Search over share of N replaced by P for a target lattice parameter a of HfTiN2 (P4/mmm)

For HfTiN2 (P4/mmm), the question was at which share of N replaced by P its lattice parameter a would equal 3.093 Å, within 0.006 Å. It was answered with PBEsol calculations run in Quantum ESPRESSO. Only 0, 6.25, 12.5 and 25 % were available as settings for the runs.

The first calculation was done at 6.25 % and gave 3.120 Å. Since the result was too high and a single run did not show the direction, 25 % was tried next. The value there was 3.214 Å. The straight line through the two latest points met the target at about 0.9 %. At 0 %, the nearest available setting, the result was 3.097 Å. This met the target within the tolerance. In all, three runs were made.